### Tuning the mean nearest-neighbour distance of ZnCdSeS (P3m1) by biaxial strain in the (0001) plane

I now ask what biaxial strain in the (0001) plane brings the mean nearest-neighbour distance of ZnCdSeS (P3m1) to 2.3900 Å, allowing a tolerance of 0.0010 Å. To find out, I carried out a series of LDA calculations in GPAW 26.7.0. Calculations are available only at the following settings: -2.25, -1.5, -0.75 and 0 %.

The run at 0 %, with which I began, gives 2.4049 Å. The search has so far produced a value that is too high. As stretching a crystal usually moves its atoms apart, the setting to try next is -0.75 %. Its result is 2.3972 Å.

Drawing a straight line through the two most recent points, I expect the target at about -1.45 %. The nearest setting I can use is -1.5 %, giving 2.3896 Å. With this result inside the tolerance, no further runs are needed. The search took three runs.